There are 12 candidates, all crystals that contain calcium. The goal is an effective electron mass of 0.201 mₑ, with a tolerance of 0.020 mₑ. Calculations use PBEsol in VASP 6.6.1, one crystal at a time. Earlier calculations supply the band gap for each candidate. The table below gives them.

| candidate | structure | band gap (eV) |
|---|---|---|
| CaHfO3 | P6_3/mmc | 3.683 |
| Sr2Ca2SiGe | Pmn2_1 | 0.367 |
| SrCaO2 | P-6m2 | 3.001 |
| Ca2ScSbO6 | I4/m | 3.807 |
| Ca3SbN | Pm-3m | 0.314 |
| BaCaZrHfO6 | Pm | 3.509 |
| CaZn3O4 | R3m | 0.973 |
| Na3CaLuSe4 | P-43m | 2.299 |
| Ca2HfSnO6 | Amm2 | 3.235 |
| Ca2MgS3 | Cc | 3.422 |
| Ba2CaTeO6 | Fm-3m | 3.265 |
| Rb2CaH4 | I4/mmm | 3.108 |

For crystals that contain calcium, band gap and effective electron mass tend to rise together. Earlier results show a larger band gap mostly paired with a larger effective electron mass. This steers the choice. The opening candidate, Rb2CaH4, yields 0.752 mₑ. The value lies above the target. A candidate with a smaller band gap is needed. Ca3SbN, at 0.314 eV, gives 0.133 mₑ. Fitting a straight line to the last two points gives a band gap of about 0.621 eV. Sr2Ca2SiGe, at 0.367 eV, is the nearest match left. It yields 0.190 mₑ. This is the crystal sought. The search ends.